The aim was to find the share of Al replaced by Ga for which Al4CO4 (Cmc2_1) has a band gap of 3.36 eV, to a tolerance of 0.03 eV. Calculations were carried out with PBEsol in Quantum ESPRESSO. Runs are available at 0, 37.5, 50, 87.5 and 100 % and at no other settings.

The first run was performed at 87.5 % and gave 2.88 eV. With the value too low and only one run available, the direction was uncertain, so a second calculation was carried out at 50 %. It gave 3.26 eV. A straight line through the last two points reaches the target at about 40 %. The nearest available setting is 37.5 %, which gave 3.43 eV. Although the target of 3.36 eV is bracketed by the results for 37.5 % and 50 %, two neighbouring settings, neither lies within the tolerance, so the search stops without a match. The closest result is 3.43 eV, obtained with 37.5 %. Interpolating linearly, the target would be reached at roughly 43 %.